A wanted change in volume per atom among niobium-doped crystals that contain oxygen

Among 10 niobium-doped crystals that contain oxygen, the one with a change in volume per atom of 1.2 %, within 0.1 %, is sought. The change in volume per atom is calculated for one candidate at a time, with PBE in the unnamed code.

Earlier work provides distance to the site's neighbours for each candidate, as listed in the following table.

| candidate | crystal structure | defect | mean distance to neighbours (Å) |
|---|---|---|---|
| W3MoO12 | P4 | Nb-doped, cell of 32 atoms | 1.936 |
| ZrHf3O8 | Amm2 | Nb-doped, cell of 24 atoms | 2.010 |
| Ta2O2F3 | C2/c | Nb-doped, cell of 28 atoms | 2.119 |
| IrWO5 | Amm2 | Nb-doped, cell of 28 atoms | 1.996 |
| WMoO6 | P4/mmm | Nb-doped, cell of 32 atoms | 1.970 |
| HfTiO4 | Cm | Nb-doped, cell of 48 atoms | 2.042 |
| TiCoO3 | R-3 | Nb-doped, cell of 40 atoms | 2.016 |
| ZrRuO4 | Cmmm | Nb-doped, cell of 24 atoms | 2.004 |
| Ba4Ti2PtO10 | Cmce | Nb-doped, cell of 34 atoms | 1.998 |
| Ba2TiSnO6 | Fm-3m | Nb-doped, cell of 40 atoms | 1.996 |

For niobium-doped crystals that contain oxygen, earlier results indicate that a larger distance to the site's neighbours mostly goes with a smaller change in volume per atom. The candidates are chosen with this in mind.

A first calculation is made for Nb-doped ZrHf3O8. It gives -0.6 %. The result is too low. A smaller distance to the site's neighbours is therefore sought. Nb-doped W3MoO12 is chosen (1.936 Å), and it gives 2.7 %. By a linear estimate, a distance to the site's neighbours of about 1.970 Å is needed. The closest remaining candidate is Nb-doped WMoO6 (1.970 Å). The result is 1.2 %. This is the crystal that was looked for, and the search ends.